## Dependence of the mean nearest-neighbour distance of HfMoAs4 (Cm) on thickness of a film with (010) faces, with a search for a set value

The question addressed here is at which thickness of a film with (010) faces the mean nearest-neighbour distance of HfMoAs4 (Cm) equals 2.5329 Å to within 0.0010 Å. Calculations with PBEsol in the unnamed code are used to answer it. The available runs are restricted to the settings 5, 6.7, 8.4 and 10.1 Å.

At 6.7 Å, the first run yields 2.5349 Å.

This is above the target, and a single run does not show in which direction to move. A second run is therefore made at 10.1 Å. It gives 2.5513 Å.

Since the last step increased the distance to the target, the setting is changed to 5 Å, on the opposite side. The result is 2.5322 Å.

This lies within the tolerance, and the search is complete after three runs.